Tuning the minimum direct gap of In2O3 (R-3c) by thickness of a film with (0001) faces

We ask at which thickness of a film with (0001) faces the minimum direct gap of In2O3 (R-3c) reaches 1.589 eV, within 0.020 eV, and answer with revPBE calculations in Quantum ESPRESSO 7.5. A relaxation with PBEsol precedes these calculations and fixes the structures. Runs are available at 7.3, 9.7, 12.1 and 14.6 Å and at no other setting.

At 14.6 Å, the first calculation yields 1.390 eV. With the first run at an end setting already too low, the search continues in the one direction left open. It tries 12.1 Å and obtains 1.443 eV. The change points the right way but falls short. We go on to 7.3 Å and obtain 1.774 eV. The runs at 7.3 Å and 12.1 Å enclose the target. We choose 9.7 Å in between and obtain 1.588 eV. This is within the tolerance, so the search ends.